# Target volume per atom of ZrTiO4 (Cmmm) by varying the strain along [010] under uniaxial stress

Question: which strain along [010] under uniaxial stress gives ZrTiO4 (Cmmm) a volume per atom of 11.674 Å³, to within 0.010 Å³? Runs with LAMMPS at the rigid-ion Morse level settle it. The possible settings are 0, +0.75, +1.5 and +2.25 %, and no others.

Starting at 0 %, we obtain 11.613 Å³. The value so far is too low. Since stretching a crystal usually gives it more volume, the next setting is +1.5 %, which gives 11.746 Å³. A straight line through the last two runs reaches the target near +0.69 %. The nearest available setting, +0.75 %, gives 11.680 Å³. The result is within tolerance, which ends the search after three runs.